The task is to find, among 9 crystals that contain boron, a crystal with an elastic constant C33 of 335.4 GPa, to within 10.0 GPa. Each candidate is calculated separately with PET-MAD-S 1.6 in UPET 0.3.1.

Known values of the formation energy from earlier calculations are given for all candidates in the table below.

| candidate | formation energy (eV/atom) |
|---|---|
| B2TeS2 (I4_1md) | -0.247 |
| TiBN2Cl (I-4m2) | -1.035 |
| ThLaRu6B4 (P6/mmm) | -0.527 |
| Na2AlBC2 (P-6m2) | 0.248 |
| AlBSbN (R3m) | 0.063 |
| AlB3AsP3 (P3m1) | -0.243 |
| Al2GaInBP5 (R3m) | -0.364 |
| Al5BP2N4 (P3m1) | -1.069 |
| Sc2BN3 (I4/mmm) | -0.978 |

For crystals that contain boron, earlier results link a higher formation energy to a lower elastic constant C33 in most cases. The choice of candidates follows this rule. First we calculate AlBSbN: the elastic constant C33 is 84.6 GPa. The value is too low. Sc2BN3, with a lower formation energy of -0.978 eV/atom, comes next and gives 436.8 GPa. The last two results, joined by a straight line, point to a formation energy near -0.678 eV/atom. Running ThLaRu6B4, whose formation energy of -0.527 eV/atom is the nearest among those left, gives 424.0 GPa. The value is too high. AlB3AsP3, with a higher formation energy of -0.243 eV/atom, comes next and gives 334.5 GPa. The result matches the target of 335.4 GPa, so this is the crystal sought. The search ends after four runs.